At which biaxial strain in the (0001) plane does TiSi7C8 (P3m1) have a band gap of 0.265 eV, to within 0.030 eV? We address this with LDA calculations in VASP 6.6.1. Runs were possible only at the settings -4.5, -3, -1.5 and 0 %.

A first calculation at 0 % returns 0.786 eV. Since the first setting lies at one end of the range, a result that is too high leaves only one side open. The search moves to -1.5 %. This run gives 0.631 eV. By a linear estimate, the target lies at roughly -5.0 %. The run is made at -4.5 %, the nearest available setting. It returns 0.273 eV. The result is within the tolerance. No further runs are needed.